## Crystals that contain aluminium: search by maximum zone-centre phonon frequency without LO shift

This page follows a search among 11 crystals that contain aluminium for a maximum zone-centre phonon frequency without LO shift of 1024.8 cm⁻¹, within 30.0 cm⁻¹. Each candidate gets its own SevenNet-0 calculation in SevenNet.

The following table gives the mean atomic mass, known in advance, for each candidate.

```json
[
  {"candidate": "Al2CoPtRu2", "structure": "P4mm", "mean atomic mass (u)": 85.0},
  {"candidate": "Y2AlGa2N5", "structure": "R3m", "mean atomic mass (u)": 41.4},
  {"candidate": "LuAlO3", "structure": "I4/mcm", "mean atomic mass (u)": 50.0},
  {"candidate": "Al2Ga3Sb2As3", "structure": "I-4m2", "mean atomic mass (u)": 73.1},
  {"candidate": "AlGa3In2P6", "structure": "P3m1", "mean atomic mass (u)": 54.3},
  {"candidate": "Al4Ni2RhRu", "structure": "R-3m", "mean atomic mass (u)": 53.7},
  {"candidate": "Zr4AlInC2", "structure": "P-6m2", "mean atomic mass (u)": 66.3},
  {"candidate": "TaAlSi2O8", "structure": "I-4m2", "mean atomic mass (u)": 32.7},
  {"candidate": "ScAlB2N4", "structure": "P3m1", "mean atomic mass (u)": 18.7},
  {"candidate": "AlAuSe2", "structure": "P6_3/mmc", "mean atomic mass (u)": 95.5},
  {"candidate": "LiAlSn2O6", "structure": "P4/mmm", "mean atomic mass (u)": 36.7}
]
```

The choice of candidates follows earlier results for crystals that contain aluminium, in which those with a higher mean atomic mass mostly show a lower maximum zone-centre phonon frequency without LO shift.

1. We begin with Zr4AlInC2 and obtain a maximum zone-centre phonon frequency without LO shift of 488.6 cm⁻¹.
2. The value falls short, and TaAlSi2O8 (mean atomic mass 32.7 u, which is lower) comes next, giving 1043.3 cm⁻¹.

The search therefore ends with this crystal as the one we are looking for.